For 8 films with (010) faces that contain molybdenum, the aim was to find one with a surface energy of 3.2 J/m², within 0.1 J/m². The surface energy was obtained one candidate at a time, with LDA in VASP 6.6.1.

Listed below is the mean nearest-neighbour distance of each candidate, taken from earlier calculations.

```
candidate       crystal structure   film  mean nearest-neighbour distance (Å)
W2MoSi5Ge(010)               Fmm2  6.8 Å                                 2.52
TiMoSi2(010)               P2_1/m  5.9 Å                                 2.42
WMo(010)                     Cmmm  9.0 Å                                 2.64
TiZnMoO6(010)                  Cm  3.7 Å                                 1.79
TiTaNbMo3(010)               Cmm2  9.1 Å                                 2.68
NbWMo(010)                   Fmm2  6.7 Å                                 2.70
TaMo4(010)                   Fmmm  6.7 Å                                 2.67
W3Mo(010)                    Cmmm  4.4 Å                                 2.57
```

The candidates were chosen with the help of earlier results for films with (010) faces that contain molybdenum, in which a larger mean nearest-neighbour distance mostly goes together with a higher surface energy.

The first candidate taken was TiMoSi2(010), and its surface energy came out as 2.3 J/m².

Too low, so the search moved to a larger mean nearest-neighbour distance, choosing NbWMo(010) at 2.70 Å. It gave 3.3 J/m².

The target of 3.2 J/m² is met within the tolerance, so this crystal is the one that was sought.